## Step by step: matching a target refractive index among crystals that contain phosphorus

Among 10 crystals that contain phosphorus, we look for one whose refractive index comes to 2.93, allowing 0.04 either way. We calculate the refractive index with PBE in Quantum ESPRESSO 7.5, one crystal at a time.

The table below lists the band gap of each candidate, known from earlier calculations.

| candidate | band gap (eV) |
|---|---|
| Zn2SiGeP4 (I-4) | 1.2 |
| BP (wurtzite) | 1.1 |
| B4PN3 (P-43m) | 1.7 |
| LiZnP (half-Heusler) | 1.3 |
| Al5GaP6 (Pmm2) | 1.6 |
| Ca3PCl3 (Pm-3m) | 1.8 |
| BaNa2MgP2O8 (P-3) | 5.0 |
| AlP (wurtzite) | 2.0 |
| ScP (zinc blende) | 1.6 |
| Al3GaAs2P2 (Pmm2) | 1.3 |

Earlier results for crystals that contain phosphorus show that those with a larger band gap mostly have a lower refractive index. We can use this to guide our choice among the candidates.

We begin the search with B4PN3. The result is 2.45.

Since the value is too low, a crystal with a smaller band gap is chosen next. This is Zn2SiGeP4, with 1.2 eV, and it gives 3.37.

Since the value exceeds the target, the next candidate should have a larger band gap. The calculation for Al5GaP6, whose band gap is 1.6 eV, gives 2.92.

This falls within the tolerance, so the search is complete after three runs, and this crystal is our answer.